# Screening of films with (010) faces by ionisation energy

Calculations with LDA in SIESTA 5.4.2 were performed for one candidate at a time, in order to identify among 8 films with (010) faces one whose ionisation energy is 5.268 eV, within 0.040 eV. Before the present calculations, all structures had been relaxed using PBE. Earlier calculations have provided the band gap for each candidate. These values are given below.

```
candidate        crystal structure    film  band gap (eV)
Ga2Se3(010)                     Cc   6.0 Å          1.370
MgSiN2(010)                 Pna2_1   6.5 Å          2.679
AlGa2SbAs2(010)                 Cm   8.4 Å          0.961
Ta2O5(010)                    Pmmn  13.1 Å          0.934
SrMgF4(010)                 Cmc2_1  14.7 Å          6.087
Si2Ge2SnC(010)                  Cm   7.4 Å          0.259
Al2SbP(010)                     Cm   8.3 Å          0.985
YScN2(010)                    C2/m   8.3 Å          0.282
```

In the search, use was made of the tendency, seen in earlier results for films with (010) faces, of a larger band gap to go mostly with a higher ionisation energy. The first candidate is Si2Ge2SnC(010), whose ionisation energy was calculated as 4.709 eV. This result is too low, so a candidate with a larger band gap was taken next: Al2SbP(010), with a band gap of 0.985 eV. It gave 5.281 eV. The result matches the target of 5.268 eV, and the search among the crystals was ended.